Using LDA in CP2K, we searched for the biaxial strain in the (0001) plane giving a minimum direct gap of 1.51 eV for CaMg2Sb2 (P-3m1), to within 0.02 eV. The search was limited to the settings for which runs were possible, namely -1.5, -1, -0.5 and 0 %.

The first run, at 0 %, gave 1.35 eV.

With the first run at one end of the range and its value too low, the remaining settings all lay on one side. We ran -0.5 % next and obtained 1.46 eV.

The direction was right but the step too small, so we tried -1.5 %. This gave 1.67 eV.

With the target between the values at -1.5 % and -0.5 %, the next choice was -1 %. This gave 1.57 eV.

No available setting reached the target of 1.51 eV within the tolerance. It lay between the results for the neighbouring settings -1 % and -0.5 %, of which -0.5 % was closer at 1.46 eV. Drawing a straight line between the two gave about -0.73 %.